Which of these 10 elemental crystals has a bulk modulus of 65.71 GPa, within 8.00 GPa? We calculate the bulk modulus for one candidate at a time, using WC in GPAW.

Before we start, it helps to look at the volume per atom of each candidate. These values come from earlier calculations:

| candidate | structure | volume per atom (Å³) |
|---|---|---|
| Mo | bcc | 15.4 |
| Li | bcc | 20.7 |
| Si | P6_3/mmc | 20.1 |
| Si | diamond | 20.1 |
| Ni | fcc | 10.5 |
| Ru | fcc | 13.4 |
| Ge | diamond | 23.0 |
| Nb | bcc | 17.5 |
| Co | fcc | 10.5 |
| Pt | fcc | 15.2 |

For elemental crystals, a larger volume per atom mostly goes with a lower bulk modulus, as earlier results show. That helps us decide which candidate to try. We begin with Co, and the result is 239.36 GPa. Since the result is too high, the next candidate should have a larger volume per atom. We take Mo (15.4 Å³) and get 276.26 GPa. The result for Mo moved away from the target, against the rule of thumb. So the volume per atom does not decide everything here, and we carry on with the search. To bring the value down, we go to a crystal with a larger volume per atom: Ge, at 23.0 Å³. This gives 68.12 GPa. We have found our crystal, so the search is finished.